The task is to find a crystal with a density of 5.8 g/cm³, within 0.1 g/cm³, among 15 crystals of space group R3m that contain phosphorus. The density of each candidate is computed separately with r2SCAN in VASP. The mean atomic mass is already known for each candidate:

```
candidate    mean atomic mass (u)
MgRuP2                      46.83
AlSiP                       28.68
NaScPBr                     44.71
K4HgAsP                     66.13
B5As2P3                     29.68
Ga5Sb2P3                    68.51
In5As2P3                    81.69
Al2In5Sb2P5                 73.32
Al3In2As3P2                 59.73
In7As5P2                    88.59
Al5As3P2                    42.16
Nb2Cd3SbP3                  81.97
NaPCO                       20.49
Al2PN                       24.74
Ga7Sb2P5                    63.32
```

Among crystals of space group R3m that contain phosphorus, a higher mean atomic mass mostly goes with a higher density, according to earlier results. The search uses this rule. The first run concerns Al2PN and gives 2.7 g/cm³. This is too low, so a crystal with a higher mean atomic mass is tried next: Nb2Cd3SbP3, whose mean atomic mass is 81.97 u. It gives 5.8 g/cm³. Since this agrees with the target 5.8 g/cm³, the crystal sought has been found.